The task is to locate the isotropic strain for which the pressure of CdSe (wurtzite) equals 3.22 GPa, with a tolerance of 0.20 GPa. All runs use PBEsol in the unnamed code. Calculations are available only at -3, -2.4, -1.8, -1.2 and -0.6 %, so the question can be answered only for these settings.

For the first run, at -1.2 %, the value obtained is 2.05 GPa. It is known that compressing the lattice raises the pressure. With the current value too low, the search therefore continues at -1.8 %, where the result is 3.21 GPa. The result is close enough to the target value of 3.22 GPa, so the search ends after two runs.